# Finding the strain along [001] under uniaxial stress at which SnS2 (I4/m) reaches a target minimum direct gap

We want the strain along [001] under uniaxial stress at which SnS2 (I4/m) has a minimum direct gap of 0.183 eV. A tolerance of 0.010 eV is allowed. The runs use PBEsol in VASP 6.6.1. Runs are possible only at -1.5, -0.75, 0, +0.75 and +1.5 %.

Starting at 0 % gives 0.267 eV. The result lies above the target. To see which way to move, we run at -0.75 %. The value there is 0.322 eV. Wrong direction. Next run: +1.5 %, on the other side. Result: 0.164 eV. So the answer lies between 0 % and +1.5 %. Next we try +0.75 %. Result: 0.214 eV. Result: no setting works. +0.75 % and +1.5 % sit next to each other and bracket 0.183 eV. Neither is close enough. The nearest is +1.5 % at 0.164 eV. Interpolating linearly between them gives about +1.22 %.